Goal for KLiSe (P4/nmm): find the share of Se replaced by S at which its lattice parameter c reaches 6.9113 Å, within 0.0100 Å. We calculate this with PBEsol in VASP. The available settings are limited to 0, 25, 50, 75 and 100 %, and the answer must be sought among these.

The first run, at 25 %, gives 7.1214 Å. Too high so far. To see which direction helps, a second run at 75 %: 6.9832 Å. That moved toward the target but fell short, so a run further on at 100 % gives 6.9113 Å. That matches 6.9113 Å within the tolerance. Search finished.